## Finding a crystal with the wanted effective hole mass among crystals of space group P3m1

The question is which of 13 crystals of space group P3m1 has an effective hole mass of 0.827 mₑ, within 0.090 mₑ. I calculated candidates one at a time using rev-vdW-DF2 in Quantum ESPRESSO 7.5. For each candidate, the band gap from earlier calculations is as follows.

| candidate | band gap (eV) |
|---|---|
| HgPbS2 | 0.574 |
| ScGe2BiTe5 | 0.603 |
| ZnPbNCl | 1.363 |
| Ca3SnBr8 | 2.260 |
| AlInTeSe | 0.336 |
| CdPbSe2 | 0.862 |
| Ca3SnCl8 | 2.500 |
| SnPb2I6 | 1.926 |
| Ca3SnI8 | 2.077 |
| PtSn2SeS5 | 0.487 |
| SnPb3I8 | 1.943 |
| W4Te2Se3S3 | 0.443 |
| Zr3Hf2Se3S7 | 0.405 |

I chose the next candidate using a trend from earlier results for crystals of space group P3m1: where the band gap is larger, the effective hole mass is mostly larger as well. The search starts at PtSn2SeS5, whose effective hole mass is 1.566 mₑ. Above the target, so I went to a smaller band gap. Zr3Hf2Se3S7 (0.405 eV) gives 0.312 mₑ. Below the target, so I went to a larger band gap. W4Te2Se3S3 (0.443 eV) gives 0.779 mₑ. This is the crystal I was looking for, so the search ends here.